Task: find the pressure at which the volume per atom of In2Au (antifluorite) reaches 22.313 Å³, within 0.050 Å³. We answer this with PBEsol calculations in Quantum ESPRESSO 7.5. Pick the setting from this list: 0, 1, 2, 3 and 4 GPa. Other values cannot be run.

We start at 0 GPa. The result is 23.134 Å³.

So far the result is too high. We use a known fact here: pressure lowers the volume per atom. This points to 1 GPa, which gives 22.844 Å³.

From the last two runs, a straight line points to about 2.8 GPa. We use 3 GPa, the nearest available setting. The result is 22.314 Å³.

We are close enough to 22.313 Å³ now, so we stop. In total we made three runs.

All runs are collected in the following table, in the order in which they were made.

```
pressure (GPa)	volume per atom (Å³)
0	23.134
1	22.844
3	22.314
```